Using PBEsol in Quantum ESPRESSO 7.5, we look for the biaxial strain in the (110) plane that brings the density of BeO (zinc blende) to 3.001 g/cm³, allowing a tolerance of 0.007 g/cm³. It should be kept in mind that the calculations were restricted to -1, 0, +1 and +2 %.

The search opens with a run at 0 %, which gives 3.044 g/cm³. The current value is too high, and the physics offers a clear guide here: stretching a crystal usually lowers its density. Following this, the search turns to +2 %, where the value is 2.948 g/cm³. From a linear estimate based on the last two runs, the target should lie near +0.9 %. A run at the nearest available setting, +1 %, gives 2.996 g/cm³. This meets the target of 3.001 g/cm³ within the tolerance, which concludes the search after three runs.

The following table summarizes each of the runs described above, in order of execution.

| strain (%) | density (g/cm³) |
|---|---|
| 0 | 3.044 |
| 2 | 2.948 |
| 1 | 2.996 |